The question is which pressure brings the band gap of GeO (Cmc2_1) to 1.65 eV, within 0.01 eV. Calculations with rev-vdW-DF2 in VASP answer it. Runs are possible only at 0, 1, 2 and 4 GPa.

First setting: 4 GPa. Result: 1.56 eV. The first setting lay at the edge of the range. The resulting value was too low. The search could only continue in one direction. It continued with 2 GPa. The value there is 1.66 eV. The result lies within the tolerance. No further runs are needed.